## The pressure at which MnFe6Pt (Cmmm) reaches the wanted lattice parameter c

In this part we want to find the pressure at which the lattice parameter c of MnFe6Pt (Cmmm) reaches 2.861 Å, within 0.002 Å. To answer this we ran calculations with PBE in VASP 6.6.1. The runs were limited to 0, 1.5, 3 and 4.5 GPa, so no other settings were available to us.

We started at 3 GPa and got 2.871 Å. Our current value is too high. From physics we expect that pressure usually shortens the lattice parameters. Following that, we chose 4.5 GPa, and it gave 2.861 Å. We stopped here, since this result is within the tolerance. In total the search took two runs.